For LaScAl2O6 (Imm2), the question was which biaxial strain in the (001) plane would bring the strain normal to the plane to -0.42 %, within 0.10 %. Runs with r2SCAN in VASP 6.6.1 were made to settle it. Runs could be carried out only at -1.6, -0.8, +0.8 and +1.6 %, so the search was restricted to these settings.

At +1.6 %, the first calculation gave -0.93 %. The result so far was too low. Since a crystal that is stretched in a plane usually gets thinner across it, the next run used -0.8 %, which gave 0.46 %. A straight line through the last two runs reached the target at about +0.72 %. The nearest available setting was +0.8 %, which gave -0.47 %. This fell within the tolerance, so the search was complete after three runs.